Calculations with revPBE in ABINIT 10.8.3, made one candidate at a time, are used to find which of 13 crystals of two elements reaches a band gap of 2.9 eV, within 0.1 eV. The crystal structures had already been relaxed with PBEsol before these calculations were made.

The mean atomic mass of each candidate is already known, and is listed below.

```
candidate          mean atomic mass (u)
Al2S3 (R-3c)                       30.0
WO2 (rutile)                       71.9
GaP (zinc blende)                  50.3
BN (wurtzite)                      12.4
GeO2 (Fd-3m)                       34.9
MoP (WC type)                      63.5
ZrN (NiAs type)                    52.6
GeO2 (P3_221)                      34.9
In2S3 (R-3c)                       65.2
SiGe3 (P-4m2)                      61.5
AlW2 (Fmmm)                       131.6
SiC (R3m)                          20.0
HfN (rock salt)                    96.2
```

Previous results for crystals of two elements suggest a useful rule: where the mean atomic mass is higher, the band gap is mostly smaller. The search makes use of this. For HfN, the first crystal calculated, the band gap is 0.0 eV. The result falls short, pointing to a crystal with a lower mean atomic mass. We take GeO2 (Fd-3m), at 34.9 u, and obtain 2.9 eV. That settles it: this is the crystal that meets the target of 2.9 eV.